### Looking through films that contain nitrogen for the right ionisation energy

The question was which of 11 films that contain nitrogen had an ionisation energy of 5.306 eV, within 0.080 eV. We calculated the ionisation energy one candidate at a time, with PW91 in SIESTA 5.4.2.

Here is the mean nearest-neighbour distance for each candidate, as known from earlier calculations.

| candidate | crystal structure | film | mean nearest-neighbour distance (Å) |
|---|---|---|---|
| Ga5In3Bi2N10(11-20) | – | 8 Å, Bi at the surface | 1.9991 |
| Al2PN(11-20) | R3m | 6.9 Å | 1.9938 |
| Li2HfN2(10-11) | P-3m1 | 10.0 Å | 2.0025 |
| GaN(001) | – | 8 Å, Ga at the surface | 2.1117 |
| LaVN2F2(110) | Imma | 8.0 Å | 1.8918 |
| GaInN2(11-20) | – | 8 Å, In at the surface | 1.9857 |
| Sc2Ga5In3N10(11-20) | – | 8 Å, Sc at the surface | 1.9806 |
| Al2Ga5In3N10(11-20) | – | 8 Å, Al at the surface | 1.9341 |
| Li2SnN2(10-11) | P-3m1 | 5.1 Å | 2.1540 |
| LaCuNCl(11-20) | R3m | 8.0 Å | 2.0220 |
| In2PN(11-20) | P3m1 | 7.8 Å | 2.2519 |

The choice was guided by earlier results for films that contain nitrogen, where those with a larger mean nearest-neighbour distance mostly had a lower ionisation energy.

We started with Ga5In3Bi2N10(11-20), which gave 4.666 eV.

It was too low, so we went for a crystal with a smaller mean nearest-neighbour distance. That was LaVN2F2(110), at 1.8918 Å, and it came out at 5.281 eV.

This was the crystal we wanted, so we stopped there.